Our goal is a crystal with a change in volume per atom of 0.87 %, allowing 0.09 % either way. There are 12 sulfur-doped crystals to choose from, and each calculation, done with LDA in CP2K 2026.2, covers one of them.

The table below lists the distance to the site's neighbours of each candidate, known from earlier calculations.

```
candidate  crystal structure                     defect  mean distance to neighbours (Å)
In3AsPN                 P3m1  S-doped, cell of 24 atoms                            2.575
Sc2Ge2Te5              P-3m1  S-doped, cell of 36 atoms                            2.755
ZnGeP2                 P-4m2  S-doped, cell of 32 atoms                            2.386
In3SbAsP                  Pm  S-doped, cell of 24 atoms                            2.632
Al5AsP4                  R3m  S-doped, cell of 30 atoms                            2.414
Ti2O               CdI2 type  S-doped, cell of 27 atoms                            2.228
Sb2Te2Se                R-3m  S-doped, cell of 35 atoms                            2.672
Bi3Se4                  R-3m  S-doped, cell of 28 atoms                            2.983
BiSeI                   Pnma  S-doped, cell of 24 atoms                            2.745
AlSe                   P-6m2  S-doped, cell of 32 atoms                            2.324
Sb4Te5Se                 R3m  S-doped, cell of 40 atoms                            2.728
GeBi4Te7               P-3m1  S-doped, cell of 36 atoms                            2.770
```

To choose the next candidate, we use a trend from earlier results for sulfur-doped crystals: where the distance to the site's neighbours is larger, the change in volume per atom is mostly smaller. The first candidate is S-doped Bi3Se4. Its change in volume per atom comes out as -0.69 %. This is too low, so a crystal with a smaller distance to the site's neighbours is chosen next: S-doped BiSeI, with a distance to the site's neighbours of 2.745 Å. It gives -1.42 %. This time the rule of thumb failed: S-doped BiSeI took us further from the target. The distance to the site's neighbours alone does not decide the outcome. Since the result is too low, S-doped ZnGeP2 comes next. Its distance to the site's neighbours of 2.386 Å is smaller. The calculation gives 0.83 %. That matches the target of 0.87 %, so the search ends with this crystal.